Here we search among crystals. There are 10 titanium-doped crystals that contain carbon to choose from. We want a substitution energy of 0.28 eV (within 0.06 eV). Each calculation uses SevenNet 0.13.0 with SevenNet-0 and covers one candidate.

Each candidate's distance to the site's neighbours is known from earlier calculations. The table lists them.

| candidate | crystal structure | defect | mean distance to neighbours (Å) |
|---|---|---|---|
| Zr2CN | R-3m | Ti-doped, cell of 28 atoms | 2.290 |
| ZrTa2C3 | P-3m1 | Ti-doped, cell of 24 atoms | 2.267 |
| LiMoC2 | R-3m | Ti-doped, cell of 28 atoms | 2.099 |
| Hf4WC5 | R-3m | Ti-doped, cell of 30 atoms | 2.251 |
| Hf2CN | C2/m | Ti-doped, cell of 32 atoms | 2.269 |
| ZrHfCN | P3m1 | Ti-doped, cell of 36 atoms | 2.276 |
| Nb4VC2N3 | P-6m2 | Ti-doped, cell of 40 atoms | 2.150 |
| VAlC2 | P3m1 | Ti-doped, +2% biaxial strain in the (0001) plane, cell of 32 atoms | 2.105 |
| Nb5C2N3 | Cm | Ti-doped, cell of 30 atoms | 2.228 |
| In2CS | P3m1 | Ti-doped, +1% biaxial strain in the (0001) plane, cell of 36 atoms | 1.858 |

In earlier results for titanium-doped crystals that contain carbon, distance to the site's neighbours and substitution energy mostly rise together. So we pick candidates by their distance to the site's neighbours.

Candidate one is Ti-doped ZrHfCN, with a result of 0.45 eV. Too high, so the next pick has a smaller distance to the site's neighbours. That is Ti-doped Hf4WC5, at 2.251 Å, and it comes out at 0.28 eV. That is our crystal. In total we made two runs.